Which pressure gives Li2S (antifluorite) the wanted mean nearest-neighbour distance

Runs with PET-OMAD-S in UPET determine at which pressure the mean nearest-neighbour distance of Li2S (antifluorite) equals 2.357 Å, within 0.005 Å. The search is limited to the settings 0, 1.5, 3 and 6 GPa.

The search begins at 0 GPa, with a result of 2.447 Å.

Because pressure usually brings the atoms closer together, a result that is too high points to 3 GPa as the next setting. That run gives 2.395 Å.

From a linear estimate on the last two points, the target lies at about 5.2 GPa. The run at the nearest setting, 6 GPa, gives 2.354 Å.

That is within the tolerance, which ends the search after three runs.